The aim was to find which of 12 crystals that contain silver has a minimum direct gap of 0.33 eV, within 0.07 eV. Candidates were calculated one after another using r2SCAN in VASP. For each candidate, the formation energy has been calculated previously. The values are collected below.

```
candidate	formation energy (eV/atom)
TaNbAg2O6 (C2)	-2.141
GaInCuAgSe4 (I-4)	-0.551
ZrCuAgHgS4 (I-4)	-0.739
Ag3BiS3 (R3c)	-0.225
VAg3Se4 (I-43m)	-0.250
AlAgTeS (Pmm2)	-0.385
SrAgSBr (P4/nmm)	-1.414
Zr2AlAgO6 (Pmm2)	-2.831
ZnAg2SnS4 (Ama2)	-0.471
Ag3AsSe3 (R3c)	-0.137
Li2AgSbBr6 (Fm-3m)	-0.889
K5AgS3 (P-62m)	-0.977
```

Earlier results for crystals that contain silver show that those with a higher formation energy mostly have a smaller minimum direct gap. This trend guides the choice of candidates.

The first calculation, for TaNbAg2O6, gave 1.95 eV. To lower the result, the next candidate needed a higher formation energy. AlAgTeS, with −0.385 eV/atom, gave 0.35 eV. It is therefore the crystal that was looked for. The search required two runs.